The aim is to find, among 13 crystals that contain rhodium, a crystal with a maximum zone-centre phonon frequency without LO shift of 345.10 cm⁻¹, allowing 6.00 cm⁻¹. Calculations with MACE-MPA-0 in MACE 0.3.16 are done for one candidate after another. Each candidate's mean atomic mass, known beforehand, appears in the table below.

| candidate | structure | mean atomic mass (u) |
|---|---|---|
| ScRh5 | P6/mmm | 93 |
| MnCd2Rh | Heusler | 96 |
| TaCuRh3W | R3m | 123 |
| Ta3Co5Rh2Ru2 | Pmm2 | 104 |
| Fe7RhRe4Si4 | P-43m | 84 |
| TiAlRh | P3m1 | 59 |
| NiPdRh4S8 | F-43m | 60 |
| Al4Rh | I4/m | 42 |
| Al4Ni2RhIr | Pmm2 | 65 |
| RhB | NiAs type | 57 |
| NiPtRh6 | P-6m2 | 109 |
| NbRh3 | Cu3Au type | 100 |
| NbRh6Ge6 | P6/mmm | 88 |

Among crystals that contain rhodium, a higher mean atomic mass has mostly gone together with a lower maximum zone-centre phonon frequency without LO shift in earlier results, and the search makes use of this. Starting with ScRh5, we obtain a maximum zone-centre phonon frequency without LO shift of 256.80 cm⁻¹. This is too low, so a crystal with a lower mean atomic mass is chosen next: Al4Ni2RhIr, with a mean atomic mass of 65 u. It gives 342.53 cm⁻¹. That crystal meets the target within the tolerance, so the search concludes here, having taken two runs.